# Tuning the width of the top valence band of MoS2 (2H-MoS2 type) through the pressure

To find the pressure at which MoS2 (2H-MoS2 type) attains a width of the top valence band of 1.90 eV, within 0.03 eV, we performed a series of PBE+D3(BJ) calculations with the unnamed plane-wave code. Since runs are possible only at -2, -1, 0, 0.9, 2.1, 4.5, 9 and 15 GPa, the answer is restricted to these values.

Starting at 0 GPa, we obtain 1.69 eV.

This value is too low, and since a single run does not show in which direction to proceed, a second calculation was performed at 4.5 GPa, giving 1.88 eV.

The result is thus within the tolerance, and the search concluded after two runs in total.